For Zr2Ti3W3Si8 (Pmm2) we search for the strain along [001] under uniaxial stress that gives a volume per atom of 15.87 Å³ within 0.01 Å³. Each run is a PBE calculation in VASP. The setup allows runs at 0, +0.5, +1 and +1.5 % and at nothing in between.

At +1.5 % the result is 15.91 Å³. The value so far is too high. Since stretching a crystal usually gives it more volume, the next setting to try is +0.5 %, which gives 15.84 Å³. Drawing a straight line through the last two points puts the target near +0.93 %. So we go to +1 %, which gives 15.87 Å³. That is within the tolerance, so the search ends here.